# In search of the right pressure: the minimum direct gap of Na2Pb2I3Cl3 (P-4m2)

The aim here is to find the pressure at which Na2Pb2I3Cl3 (P-4m2) attains a minimum direct gap of 2.01 eV, to within 0.01 eV. The answer comes from calculations with PBE, run in Quantum ESPRESSO. Within this study, a crystal can be computed at 0, 0.5, 1 and 2 GPa only.

At 0.5 GPa, the starting point, the calculation returns 2.16 eV.
Too high, then, though one run cannot tell which way to adjust. A second run at 2 GPa produces 2.01 eV.
The result falls within the tolerance, which concludes the search.